**SiN2 (Pa-3): ionisation energy against thickness of a film with (001) faces**

For SiN2 (Pa-3), the ionisation energy depends on the thickness of a film with (001) faces. This search finds the thickness of a film with (001) faces that gives an ionisation energy of 6.671 eV, within 0.005 eV. The calculations are done with HSE06 in VASP 6.6.1. Only the settings 4.4, 6.7, 8.9 and 11.1 Å are available for runs.

Run one uses 4.4 Å. It yields 6.544 eV. With 6.7 Å, the second run gives 6.617 eV. It is chosen because the first run, made at the end of the range, gave a value that is too low. Only one side of the range was left to search. The change moved the value toward the target without reaching it. The next run continues in the same direction, at 11.1 Å. It gives 6.668 eV. This value lies within the tolerance. The search is complete after three runs.